# A crystal with a set density among crystals of space group Pm

Target: a density of 14.49 g/cm³, within 0.30 g/cm³. Candidates: 10 crystals of space group Pm. Method: PBE in VASP 6.6.1, one candidate per run. The table lists the known mean atomic mass of each candidate.

\begin{tabular}{lr}
\hline
candidate & mean atomic mass (u) \\
\hline
TiNi3Si4 & 42.04 \\
TiMoSi6 & 39.04 \\
ZrTa2N4 & 72.74 \\
Ta5F2 & 134.68 \\
Be2Cd2S & 54.98 \\
MgSiH2O4 & 14.80 \\
Na16H & 21.70 \\
AlTl2O4 & 71.39 \\
Rb16H & 80.50 \\
K16H & 36.86 \\
\hline
\end{tabular}

For crystals of space group Pm, earlier results show mean atomic mass and density mostly rising together. A higher mean atomic mass therefore points to a higher density.

1. The first run, on TiMoSi6, yields 4.58 g/cm³.
2. Too low, so the search moves to a higher mean atomic mass and takes Ta5F2 (134.68 u), which yields 14.42 g/cm³.

After two runs, Ta5F2 gives 14.42 g/cm³, meeting the target.